**Screening crystals that contain sulfur for a specified bulk modulus**

Which of 9 crystals that contain sulfur has a bulk modulus of 54.5 GPa, within 1.0 GPa? We calculate the bulk modulus with PET-OMAD-S in UPET, one candidate at a time.

The table below lists the volume per atom for every candidate, taken from earlier calculations.

| candidate | volume per atom (Å³) |
|---|---|
| Be5CdTe3S3 (P3m1) | 19.47 |
| ScPb3S4 (Pm-3m) | 23.71 |
| Ge4SnTe2S3 (R3m) | 22.90 |
| AlGaIn2S6 (R3) | 19.68 |
| Cs2TaBiS6 (Fm-3m) | 27.14 |
| Al2CS (R-3m) | 12.01 |
| Zn3BeS4 (P-43m) | 17.85 |
| ZnCd5SeS5 (P3m1) | 24.35 |
| BaCa3S4 (Pm-3m) | 25.32 |

The choice of the next candidate follows a trend seen in earlier results for crystals that contain sulfur: a larger volume per atom mostly comes with a lower bulk modulus.

A first calculation, for ScPb3S4, returns 63.1 GPa.

Too high a value calls for a larger volume per atom. With 25.32 Å³, BaCa3S4 fits, and its calculation yields 55.0 GPa.

This is the crystal the search looks for, and the search ends after two runs.